This search looks for the pressure that gives SiGe (C2/c) a density of 3.985 g/cm³, within 0.004 g/cm³. All runs use Tersoff in LAMMPS 22 Jul 2025. The choice is limited to 0, 0.5, 1, 1.5 and 2 GPa. Runs at other settings are not possible.

The first run is at 0 GPa. It gives 3.931 g/cm³. The value so far is too low. It is known that pressure raises the density. So the next setting is 1 GPa. It gives 3.975 g/cm³.

Not far enough yet. Going on to 1.5 GPa gives 3.997 g/cm³. The target of 3.985 g/cm³ is not met by any setting. It lies between the results for 1 GPa and 1.5 GPa. Both miss the tolerance. 1 GPa gives the closest value, 3.975 g/cm³. Interpolation suggests about 1.23 GPa.